We looked for a crystal with a density of 3.971 g/cm³, give or take 0.200 g/cm³, among 13 crystals that contain rubidium. Candidates were calculated one by one with PBEsol in GPAW. Here is the mean atomic mass of every candidate, known beforehand:

```
candidate             mean atomic mass (u)
RbInSe2 (R-3m)                        89.6
Rb2K2Al3GaH16 (C2/m)                  17.3
RbMnSb (P4/nmm)                       87.4
RbKSe3 (Cm)                           72.3
RbBiTe2 (P6_3/mmc)                   137.4
RbLaSn2O6 (I-42m)                     55.8
Rb2Te (Pnma)                          99.5
Rb3SiH7 (P4/mbm)                      26.5
CsRbPt3S4 (Cmcm)                     103.5
Rb2CdSnIBr5 (Pmmm)                    92.8
RbKS3 (Cmc2_1)                        44.1
Rb2HfCl6 (Fm-3m)                      62.5
CsRbPb2F6 (P4/mmm)                    74.7
```

Earlier results for crystals that contain rubidium show that those with a higher mean atomic mass mostly have a higher density. This helps decide which candidate to try next.

1. The search begins with CsRbPt3S4, at 6.711 g/cm³.
2. The result is above the target, so the next candidate should have a lower mean atomic mass. RbKS3, with 44.1 u, comes out at 2.676 g/cm³.
3. The last two results, joined by a straight line, point to a mean atomic mass near 63.2 u. Of the remaining crystals, Rb2HfCl6 fits best (62.5 u). Its result is 3.654 g/cm³.
4. A straight line through the last two results puts the target at a mean atomic mass of about 68.5 u. Of the crystals left, RbKSe3 comes nearest (72.3 u) and gives 3.923 g/cm³.

This crystal is the one we were after, and the search ends.